## Setting the share of Se replaced by S for a given volume per atom of As2Se3 (C2/m)

It is to be determined at which share of Se replaced by S a volume per atom of 21.3 Å³ ± 0.1 Å³ is obtained for As2Se3 (C2/m). PBE+D3(BJ) calculations are run in the unnamed code for this. Runs may be carried out at 0, 33.3, 66.7, 83.3 and 100 %, and at no other settings.

The search is started at 83.3 %, where 20.9 Å³ results. Too low a value is found, but one run does not show the direction. A second run at 33.3 % gives 22.1 Å³. The last two runs are joined by a straight line, which meets the target at about 67 %. The nearest setting, 66.7 %, gives 21.3 Å³. Since the tolerance is satisfied, the search stops at this point, after three runs.